Which thickness of a film with (11-20) faces gives NbN (WC type) a density of states near the Fermi level of 0.550 states/eV per atom, within 0.010 states/eV per atom? Runs with PBE in VASP 6.6.1 settle it. Runs are possible only at the following settings: 5.9, 8.9, 11.8 and 14.8 Å.

A run at 11.8 Å yields 0.428 states/eV per atom.

The value is below the target. With one run the direction is unknown, so a second run follows at 14.8 Å. It gives 0.357 states/eV per atom.

Moving the other way, to 8.9 Å, gives 0.555 states/eV per atom, after the last step led away from the target.

This meets the target of 0.550 states/eV per atom within the tolerance, and the search ends after three runs.

The table gives every run from this text in the order it was made.

| thickness (Å) | DOS within 0.2 eV of the Fermi level (states/eV per atom) |
|---|---|
| 11.8 | 0.428 |
| 14.8 | 0.357 |
| 8.9 | 0.555 |